Using VASP with PBE, I searched for the biaxial strain in the (001) plane at which the volume per atom of Ca3SiO (Imma) comes to 20.81 Å³, within 0.06 Å³. Calculations were possible at -2, -1, 0, +1 and +2 %, and at no other settings.

Starting at 0 % gives 21.13 Å³.
Stretching a crystal usually gives it more volume. Given that the value is too high, −1 % is the sensible next setting, and it gives 20.82 Å³.
This one is inside the tolerance, and the search ends with two runs.